The aim here is to find the biaxial strain in the (001) plane at which CaTe (rock salt) has a minimum direct gap of 3.896 eV to within 0.004 eV. We address this with G0W0@PBE in VASP 6.6.1. Before the calculations reported here, each structure was relaxed with PBEsol. Runs are available at -1, 0, +1 and +2 % and at no other settings.

At 0 %, the starting point, the result is 3.969 eV.

Since the result is too high and one run alone does not show the direction, a second run followed at +1 %. It yields 3.977 eV.

We had moved the wrong way, so the next run was placed at −1 %, on the other side. The result is 3.896 eV.

The result falls within the tolerance, so this setting is the one we keep.